## Which of the crystals of four elements has the wanted degree of spin polarisation near the Fermi level?

We look for a crystal among 8 crystals of four elements whose degree of spin polarisation near the Fermi level is 100.2 %, within 4.0 %. The degree of spin polarisation near the Fermi level is calculated with LDA, using CP2K 2026.2, for one candidate after the other. Before these calculations, the structures had been relaxed with another method, rev-vdW-DF2.

The table below lists the mean atomic mass of each candidate, which is already known.

| candidate | mean atomic mass (u) |
|---|---|
| VGe2SbTe5 (P3m1) | 106.2 |
| CuGe2SnO5 (P3m1) | 45.3 |
| Cr2PIBr2 (Pmm2) | 70.3 |
| CrBiS2Br2 (Pmm2) | 80.8 |
| TiMnS2Br2 (Pmm2) | 54.5 |
| VMnBr2N2 (P-6m2) | 49.0 |
| TiMoTe2S2 (P-6m2) | 77.2 |
| MnInPCl (R3m) | 59.0 |

In earlier results for crystals of four elements, the mean atomic mass and the degree of spin polarisation near the Fermi level mostly rise together, so a higher mean atomic mass points to a higher degree of spin polarisation near the Fermi level. This guides the choice. For CuGe2SnO5, the first candidate, the calculated degree of spin polarisation near the Fermi level is 46.6 %. That is too low. Moving to a higher mean atomic mass, we take Cr2PIBr2, whose mean atomic mass is 70.3 u. Its result is 100.0 %. The search ends here, as this crystal matches what we were looking for.